The task is to find a crystal with an elastic constant C11 of 168.67 GPa, within 0.90 GPa, among 9 crystals of space group P3m1 that contain sulfur. Each candidate is calculated separately with MACE-MPA-0 in MACE.

Previous calculations supply the mean nearest-neighbour distance for all candidates. They are listed below.

| candidate | mean nearest-neighbour distance (Å) |
|---|---|
| Mg6TeSe4S | 2.59 |
| Mg4Te2SeS | 2.63 |
| Zn2Hg2SeS3 | 2.47 |
| Hg6TeSe4S | 2.70 |
| MgCd2SeS2 | 2.55 |
| Mg3Cd3SeS5 | 2.52 |
| Zn6TeSe4S | 2.47 |
| ZnSiCS | 2.06 |
| Zn6Cd2Se3S5 | 2.42 |

Among crystals of space group P3m1 that contain sulfur, a larger mean nearest-neighbour distance has in earlier results mostly gone together with a lower elastic constant C11. The search draws on this tendency. The first candidate is MgCd2SeS2. Its elastic constant C11 comes out as 75.40 GPa. The result falls short of the target. We therefore turn to Zn6Cd2Se3S5, whose mean nearest-neighbour distance of 2.42 Å is smaller. Its value is 88.59 GPa. This is too low, so a crystal with a smaller mean nearest-neighbour distance comes next. It is ZnSiCS, with a mean nearest-neighbour distance of 2.06 Å, and it gives 168.40 GPa. The tolerance is satisfied. The search ends with this crystal.